# The biaxial strain in the (010) plane required for a given volume per atom of HfNb3N4 (Pmm2)

The volume per atom of HfNb3N4 (Pmm2) depends on the biaxial strain in the (010) plane. The setting at which it reaches 10.81 Å³, within 0.03 Å³, is located here by calculations with PET-MAD-S 1.6 in UPET 0.3.1. Calculations can be performed only at the following settings: -1.5, -0.75, 0, +0.75 and +1.5 %.

The search begins at 0 %, where the value obtained is 10.87 Å³. At this stage the result is too high. It is known that stretching a crystal usually gives it more volume, and the search therefore moves to −0.75 %, where the value is 10.73 Å³. For the neighbouring settings −0.75 % and 0 %, the results lie on either side of the target of 10.81 Å³. Neither is close enough to it. A linear estimate puts the target at about −0.32 %, and the closest of the available settings is 0 %, which gives 10.87 Å³.